The aim is to find, by calculation with GFN1-xTB in tblite 0.8.0, the pressure for which the mean nearest-neighbour distance of GaInP2 (R3m) equals 2.4464 Å within 0.0008 Å. Calculations are available at 0, 0.5, 1 and 1.5 GPa and at no other settings.

The first run, at 0 GPa, gives 2.4520 Å.
The value so far is too high. Since pressure usually brings the atoms closer together, the next setting is 1 GPa, which gives 2.4416 Å.
According to a straight line through the two most recent results, the target lies at about 0.54 GPa. Since the nearest setting available is 0.5 GPa, the next run is made there and gives 2.4466 Å.
Here the result agrees with the target of 2.4464 Å to within the tolerance, and the search closes after three runs.